The formation energy of crystals of space group P-3m1 and selection of a candidate with the target value

Which of 9 crystals of space group P-3m1 has a formation energy of −0.910 eV/atom, within 0.060 eV/atom, was determined by calculating the formation energy of the candidates one by one with PET-OMAD-S in UPET 0.3.1. The mean atomic mass of each candidate, which is already known, is listed in the following table.

```
candidate  mean atomic mass (u)
Sc2GaN3                    33.6
IrMo                      144.1
ZrCu2P2                    56.1
Y2AlN3                     41.1
ZrTiMo4N6                  50.6
TaNbPb2S4                 102.1
SrCd2Si2                   73.7
PdIr                      149.3
BaCd2Sb2                  121.1
```

For crystals of space group P-3m1, earlier results indicate that the formation energy is mostly higher when the mean atomic mass is higher. This relation was applied in selecting the candidates.

The search was started with BaCd2Sb2, giving −0.534 eV/atom. This result is too high, so a crystal with a lower mean atomic mass was chosen next: TaNbPb2S4, whose mean atomic mass is 102.1 u. It gave −0.968 eV/atom. Since this result lies within the tolerance, the search was concluded with this crystal.